**Finding the biaxial strain in the (001) plane that gives CoPd3Si3Ge (Pm) a chosen volume per atom**

For CoPd3Si3Ge (Pm), the question is at which biaxial strain in the (001) plane the volume per atom reaches 14.321 Å³, within 0.020 Å³. Calculations with PBEsol in Quantum ESPRESSO 7.5 answer it one run at a time. Only the following settings can be computed: -1, 0, +1 and +2 %.

The search opens at 0 %, with a result of 14.052 Å³. With the current result too low, physics offers a clear hint: stretching a crystal usually gives it more volume. Following that hint, the search moves to +1 %, which gives 14.184 Å³. If the result changed in a straight line, the target would lie at about +2.0 %. The run at +2 %, the nearest available setting, gives 14.319 Å³. With this, the target of 14.321 Å³ is met within the tolerance, and no further runs are needed.